Using rigid-ion Morse in LAMMPS 22 Jul 2025, I searched for the strain along [111] under uniaxial stress at which the volume per atom of Cu2O (Pn-3m) equals 13.005 Å³, within a tolerance of 0.005 Å³. Please keep in mind that the runs are restricted to -3, -1.5, 0, +1.5 and +3 %.

A first run at −3 % gave a value of 12.884 Å³. With the result too low, I relied on the fact that stretching a crystal usually gives it more volume. That points towards 0 %, which gave 12.979 Å³. Drawing a straight line through the last two results, one arrives at about +0.8 %. The closest setting available is +1.5 %, and it gave 13.005 Å³. With this result the target is met within the tolerance, after three runs.